# Matching a required work function within films that contain silicon

This entry searches 13 films that contain silicon for a work function of 4.90 eV within 0.05 eV, calculating one candidate at a time by PBEsol in VASP.

The mean nearest-neighbour distance of each candidate is known from earlier calculations and is listed below.

```
candidate,crystal structure,film,mean nearest-neighbour distance (Å)
NiPtSi(110),half-Heusler,7.8 Å,2.341
HfNiSi(110),half-Heusler,6.1 Å,2.385
SrCaSi(010),Pnma,4.9 Å,2.929
TiVSi2(100),–,"7 Å, V at the surface",2.533
Sr3Ca2Si10(11-20),–,"10 Å, Ca at the surface",2.657
CoNiSi2(110),P4/mmm,5.9 Å,2.343
CaSi2(11-20),CdI2 type,7.7 Å,2.631
NiPtSiGe(010),Pmc2_1,17.7 Å,2.340
HfCo2Si2(100),I4/mmm,3.7 Å,2.303
CoNiPt2Si2(11-20),R3m,7.7 Å,2.276
TaSi2C3(11-20),P3m1,9.5 Å,1.878
PdSi(001),Pnma,9.2 Å,2.415
Mg4SiGe(11-20),R-3m,6.7 Å,2.713
```

Earlier results for films that contain silicon show that those with a larger mean nearest-neighbour distance mostly have a smaller work function, and I use this to guide the choice.

I start with PdSi(001) and obtain 4.74 eV.

Too low. I therefore pick CoNiSi2(110), whose mean nearest-neighbour distance is smaller at 2.343 Å, and obtain 4.92 eV.

The search is complete after two runs, since this is the crystal sought.